Finding the biaxial strain in the (11-20) plane at which Al7GaP8 (R3m) has the required mean nearest-neighbour distance

At which biaxial strain in the (11-20) plane does the mean nearest-neighbour distance of Al7GaP8 (R3m) reach 2.342 Å, within 0.001 Å? This is answered with PET-MAD-S 1.6+D3(BJ) calculations in UPET 0.3.1. Calculations can be carried out only at the following settings: -1, 0, +1 and +2 %.

A first run at 0 % yields 2.357 Å. Because stretching a crystal usually moves its atoms apart, a value that is too high indicates which side to search next. The choice is -1 %, giving 2.342 Å. The search is complete, since this value is within the tolerance.